Among 10 crystals of space group I-4m2, the search is for a crystal with a minimum optical phonon frequency of 120.7 cm⁻¹, within 6.0 cm⁻¹, and the candidates are taken one by one and calculated with PBEsol using VASP. The table below gives the mean nearest-neighbour distance of the candidates, taken from earlier calculations.

```
candidate   mean nearest-neighbour distance (Å)
Cd5TeSe2S2                                 2.61
YGa2N3                                     2.02
Mg2ZnTe3                                   2.72
TiGeO4                                     1.90
Zn3TeSe2                                   2.48
SnBN2Cl                                    1.78
AlB2PN2                                    1.77
Sc2InN3                                    2.10
Mg3Te2Se                                   2.69
AlGa4As4P                                  2.43
```

Previous results for crystals of space group I-4m2 suggest an opposing trend: where the mean nearest-neighbour distance is larger, the minimum optical phonon frequency is mostly lower, and the search draws on this.

Starting with Mg3Te2Se, the calculation gives a minimum optical phonon frequency of 45.9 cm⁻¹. The result is too low, so a candidate with a smaller mean nearest-neighbour distance is needed, and AlGa4As4P, at 2.43 Å, gives 60.7 cm⁻¹. This falls short of the target, and the search therefore turns to a crystal with a smaller mean nearest-neighbour distance, namely Sc2InN3 (2.10 Å). Its result is 123.7 cm⁻¹. This crystal thus meets the target of 120.7 cm⁻¹, which concludes the search.